## On the pressure required for a given band gap of MgZn4O5 (I-4m2)

This problem asks for the pressure that brings the band gap of MgZn4O5 (I-4m2) to 1.27 eV, within 0.01 eV. Each run is a PBEsol calculation in SIESTA. The structures entering these calculations were taken from an earlier relaxation with r2SCAN. Only the settings 0, 2.5, 5 and 7.5 GPa are available for the runs.

The first run, at 2.5 GPa, gives 1.21 eV. The value is too low, but the direction in which to move is not yet known. A second run is therefore made at 7.5 GPa, giving 1.27 eV. The target is thus met within the tolerance, and the search concludes after two runs.